Task: find which of 13 crystals of space group P-6m2 has a density of 12.953 g/cm³ within 0.400 g/cm³, calculating the density with PBEsol in GPAW 26.7.0 for one candidate at a time. The mean atomic mass, already known, is listed for each candidate:

<table>
<tr><th>candidate</th><th>mean atomic mass (u)</th></tr>
<tr><td>Sc2ZnSiO6</td><td>27.9</td></tr>
<tr><td>Sc2AlSb3</td><td>80.4</td></tr>
<tr><td>LuMg6Sc</td><td>45.7</td></tr>
<tr><td>Sc2ZnSnO6</td><td>37.0</td></tr>
<tr><td>Ta3MoN4</td><td>86.9</td></tr>
<tr><td>KZnAs</td><td>59.8</td></tr>
<tr><td>Cd2AsI</td><td>106.7</td></tr>
<tr><td>Sc4ZnPb</td><td>75.4</td></tr>
<tr><td>Na3Li3Sb2</td><td>41.7</td></tr>
<tr><td>Co2BiP</td><td>89.5</td></tr>
<tr><td>Ag3Au</td><td>130.1</td></tr>
<tr><td>Sc2ZnGeO6</td><td>32.4</td></tr>
<tr><td>NbPt6Mo</td><td>169.9</td></tr>
</table>

Earlier results for crystals of space group P-6m2 show that those with a higher mean atomic mass mostly have a higher density. This guides the choice.

The first run, for Co2BiP, gives 9.965 g/cm³. Too low. Next is Cd2AsI, whose mean atomic mass is higher (106.7 u). Result: 6.776 g/cm³. Against the rule of thumb, Cd2AsI lands further from the target. Mean atomic mass alone does not decide, and the search goes on. Since the value is below the target, we move to a higher mean atomic mass and take NbPt6Mo, whose mean atomic mass is 169.9 u. The result is 18.576 g/cm³. A straight line through the last two results puts the target at a mean atomic mass of about 139.8 u. Nearest among those left is Ag3Au (130.1 u), which gives 12.853 g/cm³. The result meets 12.953 g/cm³ within the tolerance, and this crystal is the one looked for.